I looked for the strain along [11-20] under uniaxial stress at which the minimum direct gap of AlGa2In2N5 (R3m) hits 1.19 eV (tolerance 0.01 eV), using LDA in SIESTA. Runs are only available at 0, +1, +2 and +3 %.

First run at 0 %, result 1.30 eV.

The value from the first run, at the edge of the available settings, is too high. That leaves one direction only, and +2 % gives 1.19 eV. That meets the target of 1.19 eV within the tolerance, so no further runs are needed.